Which biaxial strain in the (0001) plane brings the strain normal to the plane of Mg2ZnO3 (P-3m1) to 0.973 %, within 0.100 %? PBEsol calculations in the unnamed code are made at several settings to find out. Runs are available only at -2.4, -1.2, +1.2 and +2.4 %.

The run at −1.2 % comes first and gives 0.629 %. It is known that a crystal that is stretched in a plane usually gets thinner across it. The value so far being too low, −2.4 % was chosen next and gave 1.268 %. The target of 0.973 % falls between the results of the neighbouring settings −2.4 % and −1.2 %. No setting lies between them, and neither result is within the tolerance. −2.4 % gives the closest value, 1.268 %. Linear interpolation estimates the crossing at about −1.8 %.